Among 11 crystals of three elements, one is sought with a density of 5.1 g/cm³, within 0.3 g/cm³. Since each density must be calculated with r2SCAN in VASP, the candidates are taken one by one.

Each candidate's mean atomic mass is available beforehand and is shown in the table.

```
candidate         mean atomic mass (u)
Zr3Hf4N7 (R-3m)                  77.55
Ag2CO3 (P2_1/m)                  45.96
Ga2SbP (R3m)                     73.05
Cd3HgAs8 (C222)                  94.77
BaPbO3 (R3m)                     78.51
V2FeW (Heusler)                  85.39
NaZn3Al (P6/mmm)                 49.22
ZnCuS4 (P2_1/c)                  42.86
Ti2CuS4 (spinel)                 41.07
PdRuGe2 (Pmc2_1)                 88.19
Si3GeO8 (P3m1)                   23.74
```

Earlier results for crystals of three elements show that those with a higher mean atomic mass mostly have a higher density. This guides the choice of the next candidate.

We begin with PdRuGe2, which gives 9.5 g/cm³. The value is above the target, which points to a lower mean atomic mass. Accordingly, NaZn3Al (mean atomic mass 49.22 u) is calculated and gives 4.7 g/cm³. Too low. We move to a higher mean atomic mass and take Ga2SbP, whose mean atomic mass is 73.05 u. The result is 5.0 g/cm³. With this value the target of 5.1 g/cm³ is met within the tolerance, and this crystal is taken as the one sought.